Search for a given volume per atom among crystals of space group R3m

The aim is to identify, among 10 crystals of space group R3m, a crystal whose volume per atom is 18.3 Å³ within 0.7 Å³. Calculations with PET-MAD-S 1.6 in UPET are performed on one candidate at a time. For all candidates, the mean atomic mass is available beforehand and appears in the table that follows.

| candidate | mean atomic mass (u) |
|---|---|
| TiRe3Te4S4 | 104 |
| Sr2CdPt | 121 |
| AlGa3As2P2 | 56 |
| Hg2TeS | 140 |
| Al3B2Sb3As2 | 62 |
| AlSbPN | 48 |
| Al4GaSb3P2 | 60 |
| Al3Ga2As3N2 | 47 |
| TiTaCN | 64 |
| Si6GeC3 | 28 |

For crystals of space group R3m, the mean atomic mass and the volume per atom have been found to rise together in most cases, which informs the selection of the next candidate.

The search begins with Al4GaSb3P2, for which the calculation gives 25.6 Å³. The value lies above the target. The next candidate is therefore Si6GeC3, with a lower mean atomic mass of 28 u, and its calculation yields 13.9 Å³. The last two results, taken along a straight line, suggest a mean atomic mass near 40 u. Among those not yet calculated, Al3Ga2As3N2 comes closest at 47 u. Its result is 17.6 Å³. This crystal is therefore the one sought, and the search concludes.